I sought the biaxial strain in the (11-20) plane at which the volume per atom of Zn3SeS2 (P3m1) reaches 21.20 Å³ within 0.07 Å³, using PBE calculations in Quantum ESPRESSO. Calculations can be carried out only at the following settings: -2.4, -1.2, 0, +1.2 and +2.4 %.

My first run used +1.2 % and gave a value of 21.54 Å³. Given that stretching a crystal usually gives it more volume, and that the value so far was too high, the appropriate next setting was −1.2 %. At this setting I found 20.89 Å³. A linear estimate from the last two runs places the target near −0.1 %. I therefore ran at 0 %, the closest setting available, and obtained 21.21 Å³. I consider the search complete at 0 %, where I obtain 21.21 Å³. In all, it required three runs.